**Finding the strain along [001] under uniaxial stress at which Zr3HfTiN5 (Cm) reaches a target volume per atom**

Calculations with PET-MAD-S 1.6 in UPET are used to determine the strain along [001] under uniaxial stress at which the volume per atom of Zr3HfTiN5 (Cm) equals 11.691 Å³, within a tolerance of 0.010 Å³. The setup permits calculations at -2.4, -1.2, 0, +1.2 and +2.4 %, and no other values can be chosen.

A first calculation is made at 0 %. The result is 11.581 Å³. Because the current value is too low and stretching a crystal usually gives it more volume, the setting is moved accordingly. The run at +1.2 % gives 11.635 Å³. A linear estimate from the last two runs places the target near +2.4 %. We therefore run at +2.4 %, the closest setting available, and obtain 11.691 Å³. This agrees with the target of 11.691 Å³ within the tolerance, which concludes the search after three runs.